The volume per atom of Na3AgO (Pm-3m) was calculated with VASP 6.6.1 at the PBEsol level for several values of the biaxial strain in the (001) plane, until a value of 18.79 Å³ was reached within 0.03 Å³. Only the settings -2.4, -1.6, -0.8 and 0 % could be sampled in the calculations.

The search was started at 0 %, where 19.44 Å³ was found. The value obtained so far was too high. Since stretching a crystal usually gives it more volume, the search moved to −0.8 %, which gave 19.24 Å³.

From a straight line through the two most recent points, the target is expected at about −2.60 %. The run at −2.4 %, the nearest available setting, yielded 18.79 Å³. The target of 18.79 Å³ is thus met within the tolerance, and the search was concluded after three runs.